Which of these 15 crystals that contain magnesium has a formation energy of -0.574 eV/atom, within 0.100 eV/atom? I calculate the formation energy one candidate at a time, with PBE in Quantum ESPRESSO 7.5. Each candidate's mean nearest-neighbour distance, taken from earlier calculations, is shown below.

```
candidate,structure,mean nearest-neighbour distance (Å)
Mg5Zn2O7,I4/mmm,2.13
LiMg,WC type,3.11
Sr2MgReO6,Fm-3m,2.12
MgCd3O4,P-43m,2.09
MgVHg6,P-6m2,3.10
Mg2Zn3CdO6,P31m,2.00
MgBeO2,P3m1,1.75
MgZnCd2Se4,I-4,2.55
Li2MgMn3O8,R-3m,1.93
MgCrO3,cubic perovskite,2.02
Mg2PbP2,P-4m2,2.72
MgSiP2,R-3m,2.50
Li2MgAg3,P-3m1,2.77
MgTi2O4,Cmcm,2.04
MgCd2Te2S,Imm2,2.69
```

Previous results for crystals that contain magnesium link mean nearest-neighbour distance and formation energy. Those with a larger mean nearest-neighbour distance mostly have a higher formation energy, and I choose on that basis.

I begin with Mg5Zn2O7 and get a formation energy of -2.288 eV/atom. That is below the target. Next is Li2MgAg3, with a larger mean nearest-neighbour distance of 2.77 Å. Result: -0.233 eV/atom. The last two results, joined by a straight line, point to a mean nearest-neighbour distance of about 2.66 Å. I pick MgCd2Te2S, at 2.69 Å, and get -0.680 eV/atom. Too low a result was obtained, and the next candidate, Mg2PbP2, was picked for its larger mean nearest-neighbour distance of 2.72 Å. Its result is -0.264 eV/atom. I found no match. From the results so far and the rule behind the search, the crystal I want should have a mean nearest-neighbour distance between 2.69 Å and 2.72 Å, but none of the untried candidates falls in that range. The closest was MgCd2Te2S, at -0.680 eV/atom.